Exercise: find the share of Ge replaced by Si for which the volume per atom of GeSn (Imm2) equals 27.4 Å³ to within 0.1 Å³. We use GFN1-xTB, as implemented in tblite 0.8.0. The allowed settings are 0, 25, 50, 75 and 100 %, and no others.

A first calculation at 0 % yields 28.3 Å³.

The first setting lies at the end of the range. Its value is too high. So the search continues on the one side that is left, with 25 %. This gives 28.0 Å³.

A linear estimate from the last two runs gives about 75 %. The nearest setting we can use is 75 %. There the value is 27.4 Å³.

The value matches the target within the tolerance. The search is complete after three runs.